The question is which of 12 crystals that contain oxygen has a minimum direct gap of 2.5 eV, within 0.1 eV. I calculated the minimum direct gap one candidate at a time with mBJ in VASP. The crystal structures come from a prior r2SCAN relaxation.

These are the candidates and their mean atomic mass, which I already had.

| candidate | structure | mean atomic mass (u) |
|---|---|---|
| SrPt2PbO6 | P-6m2 | 78 |
| Sc2AlInO6 | R3 | 33 |
| ZrSnPb2O6 | Pmm2 | 72 |
| Sr2TaInO6 | Fm-3m | 57 |
| Zn6Al3GaO12 | Cm | 33 |
| YAlO3 | P6_3/mmc | 33 |
| SiCO4 | I4_1md | 17 |
| LaLuAl2O6 | P-3m1 | 46 |
| SrSnO3 | Imma | 51 |
| In4Te5O | Cm | 111 |
| CaSnO3 | cubic perovskite | 41 |
| Ba2ScTaO6 | P4/mmm | 60 |

Earlier results for crystals that contain oxygen suggest that the minimum direct gap is mostly smaller when the mean atomic mass is higher. That guided my choice.

The first run, on In4Te5O, gives 1.4 eV.

The value is too low, so SrPt2PbO6 is tried next for its lower mean atomic mass of 78 u. It gives 2.5 eV.

This crystal is the one I was searching for.